# Finding the biaxial strain in the (0001) plane that gives MgZn5O6 (R3) the mean nearest-neighbour distance we want

At what biaxial strain in the (0001) plane does the mean nearest-neighbour distance of MgZn5O6 (R3) reach 1.982 Å, to within 0.001 Å? In this example we answer that question with PBEsol calculations in VASP. Runs are possible at -2, -1, 0, +1 and +2 %, and at no other settings in between or beyond these.

Starting at 0 %, we obtain 1.971 Å. With the value currently too low, we can use the fact that stretching a crystal usually moves its atoms apart. This points us to +1 %, which gives 1.979 Å.

We are getting closer, but not yet there. Going further, to +2 %, gives 1.986 Å. The settings +1 % and +2 % are neighbours, and the target of 1.982 Å lies between their results, but neither result is within the tolerance. The closest is +1 %, with 1.979 Å. A straight line between the two results would reach the target at about +1.4 %.